We searched 15 crystals that contain germanium for a minimum direct gap of 3.11 eV (tolerance 0.10 eV), calculating one candidate after another with r2SCAN in VASP. Relaxation of the structures had been done with PBEsol ahead of these runs. For all candidates the mean atomic mass is already available:

| candidate | structure | mean atomic mass (u) |
|---|---|---|
| SiGe | R3 | 50 |
| Zr2HfGeO8 | P-4m2 | 47 |
| Hf3GeO8 | P2/m | 61 |
| ZrSi2GeO8 | Cmm2 | 29 |
| Ti2GePbO6 | P4/mmm | 47 |
| ZrGe2O6 | C222 | 37 |
| SiGe2SnO8 | P2/m | 35 |
| GeTe | R3m | 100 |
| HfSiGe2O8 | Pmmm | 40 |
| Ge5Te4S | Cm | 91 |
| Ge3PbS4 | Cm | 69 |
| MgZnGe2O6 | Cm | 33 |
| Si3Ge5Sn2 | Cm | 68 |
| Hf2TiGeO8 | P-42m | 50 |
| ZrSiGe2O8 | P3m1 | 33 |

Earlier results for crystals that contain germanium suggest that the minimum direct gap is mostly smaller where the mean atomic mass is higher, and the search uses this as a guide.

We began with Hf2TiGeO8, which gives 3.31 eV. The value is too high, so the next candidate, Hf3GeO8, has a higher mean atomic mass (61 u). It yields 3.08 eV. This is the crystal sought, so the search ends here.